# Locating the share of Au replaced by Pt at which ScAu (CsCl type) reached the desired lattice parameter c

The search concerned ScAu (CsCl type): at which share of Au replaced by Pt would its lattice parameter c be 5.7221 Å, within 0.0080 Å? It was carried out with PBEsol in VASP. Calculations could be performed at 0, 33.3, 66.7 and 100 %, and at these settings alone.

At 100 %, the first calculation yielded 5.6500 Å. A value that was too low came from the first run, which had used the outermost setting. This left settings on a single side, and the run with 33.3 % that came next gave 5.7669 Å.

A straight line through the last two runs reached the target at about 59 %. The nearest available setting was 66.7 %, which gave 5.7220 Å. This result met the target of 5.7221 Å within the tolerance, which ended the search after three runs.